We want the band gap of Nb2O5 (Pmmn) to come to 2.041 eV, give or take 0.020 eV, by changing the strain along [001] under uniaxial stress. Each run is a calculation with PBEsol in VASP. Only the following settings are available for runs: -2, -1, 0, +1 and +2 %.

Starting at +2 %, we find 2.320 eV. The result at the extreme setting exceeds the target, which leaves settings on a single side. Of these, 0 % is the next to run, and it returns 2.135 eV. The linear estimate from the last two runs is about −1.0 %. The nearest setting we can use is −1 %, and it yields 2.033 eV. Since this is within the tolerance, the search is finished after three runs.

For reference, all runs are collected in the following table in the order they were made.

| strain (%) | band gap (eV) |
|---|---|
| 2 | 2.320 |
| 0 | 2.135 |
| −1 | 2.033 |